Selection of a candidate from crystals that contain germanium on the basis of density

The aim of this search is to identify, among 12 crystals that contain germanium, one whose density equals 8.0 g/cm³ to within 0.3 g/cm³. Each candidate was calculated individually with SevenNet 0.13.0 at the SevenNet-0 level.

The following table gives the known mean atomic mass for every candidate.

| candidate | structure | mean atomic mass (u) |
|---|---|---|
| Li4Zn2SiGeO8 | Pm | 24.2 |
| Si5Ge7 | Cm | 54.1 |
| Si3GeO8 | P3m1 | 23.7 |
| TiGe | I-4m2 | 60.2 |
| ZnGa2Cd2GeO8 | Cm | 45.0 |
| PdPtSiGe | Pm | 100.6 |
| EuZn2Ge2 | I4/mmm | 85.6 |
| NiPt7Si6Ge2 | Pm | 108.6 |
| GeO2 | C2/c | 34.9 |
| Pt4Si3Ge | Pmc2_1 | 117.2 |
| Si2Ge3Pb | Imm2 | 80.2 |
| ZrHf2GeO8 | P2/m | 54.1 |

Earlier results for crystals that contain germanium show that those with a higher mean atomic mass mostly have a higher density, and this trend was used to guide the choice of candidates. The first candidate is Pt4Si3Ge, for which the density comes out at 12.2 g/cm³. Since the result is too high, a candidate with a lower mean atomic mass was selected, namely Si2Ge3Pb (80.2 u), which gives 5.2 g/cm³. The last two results, connected by a straight line, point to a mean atomic mass of around 95.0 u. Of those remaining, PdPtSiGe lies nearest at 100.6 u and yields 10.4 g/cm³. A straight line through the last two results puts the target at a mean atomic mass of about 91.2 u. Of the remaining candidates, EuZn2Ge2 comes closest (85.6 u), and it gives 7.0 g/cm³. The search ended without success. Judging from the values already computed and from the rule by which candidates were chosen, a suitable crystal would have its mean atomic mass in the range 85.6 u to 100.6 u. No remaining candidate meets this condition. Of those calculated, EuZn2Ge2 came closest, at 7.0 g/cm³.